We search 10 crystals that contain cobalt for a density of states near the Fermi level of 0.673 states/eV per atom, with a tolerance of 0.040 states/eV per atom, calculating one candidate at a time with PBE in CP2K. Earlier calculations have already provided the mean nearest-neighbour distance for all the candidates, which are listed here.

```
candidate	structure	mean nearest-neighbour distance (Å)
CoPt	CsCl type	2.62
AlCo2Ru	Heusler	2.54
TiAlCoIr	P4mm	2.56
TiCoGe2	Pmn2_1	2.47
CoPtSiGe	Pmn2_1	2.38
Ti2CoCu	Pm	2.56
LaCo2C2	I4/mmm	2.15
CeFeCoGe2	I-4m2	2.51
CoGe2	CdI2 type	2.43
CoPt2Si6	Immm	2.37
```

Previous work on crystals that contain cobalt shows that a larger mean nearest-neighbour distance mostly comes with a higher density of states near the Fermi level, which gives us a sensible order in which to try the candidates. The first candidate is Ti2CoCu, whose density of states near the Fermi level comes out at 0.995 states/eV per atom. This is too high, so the next candidate should have a smaller mean nearest-neighbour distance: TiCoGe2, with 2.47 Å. It gives 0.649 states/eV per atom. As this falls within the tolerance, the search ends with this crystal, after two runs in total.